Calculations with r2SCAN in VASP are used to search 11 crystals of space group Pm for one whose effective electron mass comes to 0.744 mₑ, allowing a deviation of 0.030 mₑ, with one candidate calculated at a time.

The band gap of each candidate, known from earlier calculations, is listed in the following table.

```
candidate,band gap (eV)
ZnCd3S4,1.7
Y2GaInN4,1.0
Bi5Sb3Te12,0.7
ZnCd3Se4,1.2
La3In4BiO12,3.5
Al3Ga2In5As10,0.6
ZnCd3Te4,1.2
Si7SnC8,1.9
ZrGe2SnO6,2.7
ZrSi2GeO8,2.0
Y7InO12,3.5
```

For crystals of space group Pm, earlier results indicate that a larger band gap mostly comes with a larger effective electron mass. This relation is used to direct the search.

The search begins with Bi5Sb3Te12, whose effective electron mass comes out as 0.278 mₑ. This falls short of the target, and the search therefore turns to a crystal with a larger band gap, namely ZrSi2GeO8 (2.0 eV). Its result is 0.747 mₑ. It follows that this is the crystal being looked for, found after two runs.